**Candidates among crystals of space group P-6m2 that contain arsenic for a required density of states near the Fermi level**

A density of states near the Fermi level of 0.447 states/eV per atom, to within 0.030 states/eV per atom, is sought among 15 crystals of space group P-6m2 that contain arsenic. One candidate at a time is calculated with PBEsol in GPAW 26.7.0. For each candidate, the mean nearest-neighbour distance from earlier calculations is given in the table below.

| candidate | mean nearest-neighbour distance (Å) |
|---|---|
| AgSn2AsBr2 | 2.8705 |
| CuHg4As3 | 2.7410 |
| Cu3AsP | 2.2544 |
| Mn2AsN | 2.1186 |
| Ti2AlAs3 | 2.5808 |
| Y2AlAs3 | 2.7981 |
| Ca3VAs2C | 2.5654 |
| Zn4CuAs3 | 2.5870 |
| Y2InAs3 | 2.8731 |
| Mg4AgAs3 | 2.7087 |
| ZnCdAsCl | 2.6255 |
| Zn4As2Se | 2.3764 |
| Mn2AsP | 2.3676 |
| Mg4AuAs3 | 2.6987 |
| Mg4CuAs3 | 2.6439 |

Earlier results for crystals of space group P-6m2 that contain arsenic show that a larger mean nearest-neighbour distance mostly goes with a lower density of states near the Fermi level. This is used to guide the choice of candidates.

For CuHg4As3, the first candidate, a density of states near the Fermi level of 0.378 states/eV per atom is calculated. As the value lies below the target, Mg4AgAs3 is selected, having a smaller mean nearest-neighbour distance of 2.7087 Å. It gives 0.258 states/eV per atom. The result for Mg4AgAs3 moved away from the target, contrary to the rule of thumb, so the mean nearest-neighbour distance is evidently not the only factor. The search is continued. Since the result is too low, a smaller mean nearest-neighbour distance is required. The candidate Ca3VAs2C (2.5654 Å) gives 0.581 states/eV per atom. A straight line through the last two results puts the target at a mean nearest-neighbour distance of about 2.6248 Å. Of the remaining candidates, ZnCdAsCl comes nearest (2.6255 Å) and gives 0.237 states/eV per atom. By a straight line through the last two points, the target lies near a mean nearest-neighbour distance of 2.5888 Å. Zn4CuAs3, with 2.5870 Å, comes closest and gives 0.283 states/eV per atom. The value falls short of the target. Next, Ti2AlAs3 is chosen for its smaller mean nearest-neighbour distance (2.5808 Å), and 0.467 states/eV per atom is obtained. This is the crystal that was sought, and the search ends after six runs.